The biaxial strain in the (0001) plane at which LiTaO3 (R3c) attains a specified band gap

At which biaxial strain in the (0001) plane does the band gap of LiTaO3 (R3c) reach 3.632 eV, within 0.007 eV? This is determined here through PBE calculations in VASP. The runs were restricted to -2.4, -1.2, 0, +1.2 and +2.4 %, and no other settings can be evaluated.

A first calculation is made at +1.2 %, with the result 3.672 eV. The value exceeds the target, and one run alone does not indicate the direction of change. A second run at 0 % yields 3.710 eV. The straight line through the previous two results meets the target at about +2.5 %. Taking the nearest available setting, +2.4 %, the value obtained is 3.631 eV. With this result inside the tolerance, the search stops.